Which of the crystals that contain aluminium reaches the wanted shear modulus

This search goes through 11 crystals that contain aluminium to find a shear modulus of 44.26 GPa, within 3.00 GPa. One candidate is calculated at a time, using revPBE in the unnamed plane-wave code.

For each candidate, the mean nearest-neighbour distance is already known from previous calculations. The table lists these values.

```
candidate          structure  mean nearest-neighbour distance (Å)
Li3AlGa2O6              C2/m                               2.0176
TaAlPb2O6              Fm-3m                               2.1399
AlSbO3      cubic perovskite                               2.0467
ScAlO3      cubic perovskite                               1.9854
BaTaAlPbO6             F-43m                               2.1602
AlAs                wurtzite                               2.4916
AlBiO3      cubic perovskite                               2.0659
Al3As2P               Cmc2_1                               2.4295
AlP                 wurtzite                               2.3940
AlRuO3      cubic perovskite                               2.0205
Li3Al2GaO6              C2/m                               1.9974
```

Among crystals that contain aluminium, a larger mean nearest-neighbour distance mostly goes with a lower shear modulus, according to earlier results. The search uses this as a guide.

1. For a start, BaTaAlPbO6 is taken. Its shear modulus is 86.05 GPa.
2. The value lies above the target, so the next candidate needs a larger mean nearest-neighbour distance. Al3As2P, with 2.4295 Å, gives 40.65 GPa.
3. A straight line through the last two results puts the target at a mean nearest-neighbour distance of about 2.4081 Å. Of the remaining candidates, AlP comes nearest, with 2.3940 Å, and gives 45.39 GPa.

This crystal meets the target, which ends the search after three runs.